Which of 11 crystals that contain cobalt has a density of 9.2 g/cm³, within 0.3 g/cm³? To find out, the density is calculated with r2SCAN+rVV10 in the unnamed code, one candidate at a time. The mean atomic mass of every candidate is already known and listed below.

\begin{tabular}{lrr}
\hline
candidate & structure & mean atomic mass (u) \\
\hline
CdCoSe2 & P-4m2 & 82 \\
MnCo5Pt2 & I4/mmm & 92 \\
Co2Pd3Si10 & I4/mmm & 48 \\
LiGaCo2O4 & C2/m & 32 \\
ZrCo6Ge6 & P6/mmm & 68 \\
Fe4Co3Pt & Im-3m & 74 \\
MgCoO3 & R-3 & 26 \\
CaCo2O4 & Cmcm & 32 \\
Co4SiGe & P-6m2 & 56 \\
In2Co6CN & Fm-3m & 61 \\
CoW & P4/mmm & 121 \\
\hline
\end{tabular}

A pattern from earlier results for crystals that contain cobalt helps here: those whose mean atomic mass is higher mostly have a density that is higher.

We begin with LiGaCo2O4. Its density comes out as 5.6 g/cm³. The result is too low. Aiming higher, we pick a candidate with a higher mean atomic mass, namely In2Co6CN with 61 u, and obtain 9.1 g/cm³. That matches the target of 9.2 g/cm³ within the tolerance, so the search ends with this crystal.